Which of 9 crystals of space group I4cm has a band gap on the k-point mesh of 2.9 eV, within 0.1 eV? The band gap on the k-point mesh is calculated for one candidate at a time, with PBE+U in VASP 6.6.1. Zero stands for any gap under 0.1 eV. Earlier calculations report the volume per atom for all candidates. The values are collected in the following table.

```
candidate   volume per atom (Å³)
MnHg2As2O9                  16.3
CaCo2B2O6                   11.1
Mg2VP2O9                    13.3
MnZn2P2O9                   13.5
VCo2P2O9                    13.4
FeCo2As2O9                  14.8
VNi2P2O9                    12.9
MnZn2As2O9                  14.9
Mg2VAs2O9                   14.8
```

We choose candidates using a trend in earlier results for crystals of space group I4cm. In these, the band gap on the k-point mesh is mostly smaller when the volume per atom is larger.

We start with MnHg2As2O9, which gives 0.1 eV. The value falls short of the target. VCo2P2O9, whose volume per atom is smaller at 13.4 Å³, is calculated next. It gives 2.5 eV. The last two results, on a straight line, put the target near 12.9 Å³ in volume per atom. The nearest remaining candidate, VNi2P2O9 (12.9 Å³), gives 3.0 eV. This crystal is the one we looked for. The search ends here.